## Identifying a crystal with a prescribed electron affinity among films with (10-10) faces that contain arsenic

Which of 11 films with (10-10) faces that contain arsenic has an electron affinity of 3.491 eV, within a tolerance of 0.030 eV? To answer this, the electron affinity of individual candidates is calculated in turn with HSE06@PBE in GPAW. The calculations were performed on crystal structures that had first been relaxed with PBE.

For each candidate, the band gap has been determined in previous calculations, as summarised in the table below.

```json
[
  {"candidate": "Ga5InAs3P3(10-10)", "crystal structure": "P31m", "film": "12.0 Å", "band gap (eV)": 1.867},
  {"candidate": "AlGa2In3As3P3(10-10)", "crystal structure": "P31m", "film": "18.5 Å", "band gap (eV)": 1.277},
  {"candidate": "CaLiAs(10-10)", "crystal structure": "P-62m", "film": "12.4 Å", "band gap (eV)": 1.392},
  {"candidate": "In2SbAs(10-10)", "crystal structure": "–", "film": "8 Å, Sb at the surface", "band gap (eV)": 0.737},
  {"candidate": "In2AsP(10-10)", "crystal structure": "–", "film": "8 Å, P at the surface", "band gap (eV)": 1.480},
  {"candidate": "InAs(10-10)", "crystal structure": "–", "film": "8 Å, As at the surface", "band gap (eV)": 1.278},
  {"candidate": "AlAs(10-10)", "crystal structure": "wurtzite", "film": "10.5 Å", "band gap (eV)": 2.254},
  {"candidate": "In2AsN(10-10)", "crystal structure": "–", "film": "8 Å, N at the surface", "band gap (eV)": 0.578},
  {"candidate": "Al3Ga3Sb3As2P(10-10)", "crystal structure": "P31m", "film": "18.8 Å", "band gap (eV)": 0.995},
  {"candidate": "GaAs(10-10)", "crystal structure": "wurtzite", "film": "7.0 Å", "band gap (eV)": 1.658},
  {"candidate": "Al5GaAs6(10-10)", "crystal structure": "P31m", "film": "18.2 Å", "band gap (eV)": 1.931}
]
```

In selecting candidates, use is made of the observation, based on earlier results for films with (10-10) faces that contain arsenic, that a larger band gap is mostly associated with a smaller electron affinity.

Starting with InAs(10-10), the calculated electron affinity is 3.977 eV. This value is too high, so a crystal with a larger band gap is considered next: GaAs(10-10), whose band gap is 1.658 eV. It gives 3.696 eV. Linear estimation from the two latest results indicates a band gap of about 1.935 eV. Of those remaining, Al5GaAs6(10-10) (1.931 eV) is the nearest, and it gives 3.668 eV. The result is above the target, which points to a crystal with a larger band gap. For AlAs(10-10), with a band gap of 2.254 eV, the value obtained is 3.494 eV. For AlAs(10-10), the result of 3.494 eV meets the target of 3.491 eV, so the search concludes after four runs.